Setting the biaxial strain in the (0001) plane for a given in-plane stress of ZnCd2HgS4 (P3m1)

For ZnCd2HgS4 (P3m1), the biaxial strain in the (0001) plane is to be found at which the in-plane stress comes to -1.65 GPa, with a tolerance of 0.20 GPa. The runs are done with r2SCAN in GPAW. Runs may be carried out at -1.6, -0.8, +0.8 and +1.6 %, and at no other settings.

At -0.8 %, a value of -0.77 GPa is found in the first run.
It is known that more stretching needs more tensile stress. With the current value too high, the search was therefore moved to -1.6 %, which gave -1.56 GPa.
Since the tolerance is satisfied, the search stops at this point, after two runs.